**Films with (110) faces: which one has the wanted ionisation energy**

Among 10 films with (110) faces, one with an ionisation energy of 8.171 eV is sought, within 0.200 eV. The candidates are calculated one by one with PBE in CP2K 2026.2. Before these calculations, all structures had been relaxed with r2SCAN. Previously calculated values of the band gap are shown below. Each row is one candidate.

| candidate | crystal structure | film | band gap (eV) |
|---|---|---|---|
| ScNiSb(110) | half-Heusler | 4.3 Å | 0.439 |
| Si3Ge(110) | Cmcm | 19.0 Å, H-capped | 0.860 |
| LiMgAs(110) | half-Heusler | 11.0 Å | 1.423 |
| RbBr(110) | rock salt | 9.9 Å | 3.712 |
| YAuSn(110) | half-Heusler | 4.7 Å | 0.401 |
| SiGeO4(110) | I4_1md | 6.5 Å | 3.006 |
| ZrHfO4(110) | I4_1/a | 7.1 Å | 3.655 |
| SiO2(110) | I-42d | 7.1 Å | 4.063 |
| ZrCoBi(110) | half-Heusler | 4.4 Å | 0.186 |
| Li2VO2F(110) | C2/m | 7.9 Å | 0.501 |

For films with (110) faces, earlier data link band gap and ionisation energy. A larger band gap mostly comes with a higher ionisation energy. The search follows this link.

The search starts with RbBr(110). The result is 5.424 eV.

This lies below the target. Next is SiO2(110), whose band gap is larger, at 4.063 eV. Its result is 8.046 eV.

The result is within the tolerance of the target. This crystal is the answer, found after two runs.